A search over the share of N replaced by Se for a chosen density of states near the Fermi level of ZrHfN2 (P-6m2)

At which share of N replaced by Se does the density of states near the Fermi level of ZrHfN2 (P-6m2) reach 0.287 states/eV per atom, within 0.008 states/eV per atom? We answer this with a series of LDA calculations in SIESTA 5.4.2. The calculations start from structures that had already been relaxed with PBEsol. Because the runs could be performed only at 0, 5.56, 12.5 and 25 %, the search for the wanted value is restricted to these settings.

The first run, at 25 %, gives 0.414 states/eV per atom. With the first run at a limit of the range and its value too high, the search could move in one direction only. It turned next to 12.5 %, and the result was 0.286 states/eV per atom. That is close enough to the target of 0.287 states/eV per atom, and the search is complete after two runs. By interpolation between the runs, the setting for exactly 0.287 states/eV per atom is about 12.60 %.